Calculations with BLYP, performed in SIESTA 5.4.2, are used to locate the biaxial strain in the (0001) plane at which BaSr2Cl6 (P-6) has a band gap of 4.982 eV, within 0.030 eV. The crystal structures used here had previously been relaxed with r2SCAN. Within this study, a crystal can be computed at -4.5, -3, -1.5 and 0 % only.

Starting at 0 % gives a value of 4.750 eV. The search began at the very edge of the available settings, and that first result fell short. The next step was therefore -1.5 %, and it produced 4.899 eV. A straight line through the previous two results meets the target at approximately -2.3 %. Running at the nearest available setting, -3 %, gives 5.035 eV. This search finds no suitable setting. The results for the neighbouring settings -3 % and -1.5 % enclose 4.982 eV, though neither comes within the tolerance. The nearer result belongs to -3 %, at 5.035 eV, and a linear interpolation between the pair meets the target at about -2.4 %.